Screening films with (11-20) faces for a prescribed ionisation energy

Calculations with optB88-vdW in VASP 6.6.1 are used to search 12 films with (11-20) faces for one with an ionisation energy of 5.346 eV, within 0.050 eV. Only one candidate is calculated at a time. Prior to these calculations, each crystal structure was relaxed with PBE.

Earlier calculations provide the band gap for every candidate, as given in the following table.

\begin{tabular}{lrrr}
\hline
candidate & crystal structure & film & band gap (eV) \\
\hline
AlInP2(11-20) & – & 8 Å, P at the surface & 1.539 \\
CaAl2Si2(11-20) & – & 8 Å, Ca at the surface & 0.450 \\
GeSnSe2(11-20) & R3m & 8.2 Å & 0.863 \\
SnPbTe3(11-20) & R3m & 6.5 Å & 0.313 \\
GeSnTeSe(11-20) & R3m & 6.3 Å & 0.556 \\
Ge3C(11-20) & P3m1 & 7.3 Å & 0.191 \\
SnPbSeS(11-20) & R3m & 4.3 Å & 1.325 \\
BeGeAs2(11-20) & R3m & 9.7 Å & 0.217 \\
SrCaAl4Si4(11-20) & – & 8 Å, Sr at the surface & 0.360 \\
BaHfBiSb(11-20) & R3m & 4.4 Å & 0.797 \\
Al2In2SbP3(11-20) & – & 8 Å, Sb at the surface & 1.371 \\
Si5Ge(11-20) & P3m1 & 3.9 Å, H-capped & 2.204 \\
\hline
\end{tabular}

For films with (11-20) faces, earlier results indicate that the ionisation energy is mostly higher where the band gap is larger. This trend is used in choosing the next candidate. AlInP2(11-20) is calculated first. The result is 5.749 eV. Since the result exceeds the target, the next candidate should have a smaller band gap. SnPbSeS(11-20) is chosen (1.325 eV), and 4.926 eV is obtained. A straight-line estimate gives a band gap of approximately 1.434 eV for the target. Of the candidates left, Al2In2SbP3(11-20) lies nearest, at 1.371 eV, and a value of 5.351 eV is found. This result is within the tolerance of the target, so the search among the crystals is complete.